## NbBiC2 (P6_3mc): finding the pressure that gives the wanted lattice parameter c

At which pressure does the lattice parameter c of NbBiC2 (P6_3mc) come to 14.2167 Å, within 0.0300 Å? We run LDA calculations in VASP 6.6.1 to find out. At present the workflow accepts just the settings 0, 0.5, 1 and 2 GPa.

We begin with a run at 0 GPa, which gives 14.4022 Å. The last run leaves the value too high. It is known that pressure usually shortens the lattice parameters. Accordingly, the next run takes 0.5 GPa, giving 14.2311 Å. That meets the tolerance, and the search for 14.2167 Å ends here.